Calculations with PET-OMat-S in UPET 0.3.1 were used to determine the biaxial strain in the (110) plane at which Sn (diamond) attains a mean nearest-neighbour distance of 2.8727 Å, within 0.0010 Å. Only the settings -1, -0.5, 0, +0.5 and +1 % are accessible in the present set of runs.

A first calculation at 0 % results in 2.8812 Å. At this stage the result was too high. It is known that stretching a crystal usually moves its atoms apart, so -0.5 % was chosen next, giving 2.8724 Å. No further settings were tried, as this value falls within the tolerance. The search thus required two runs.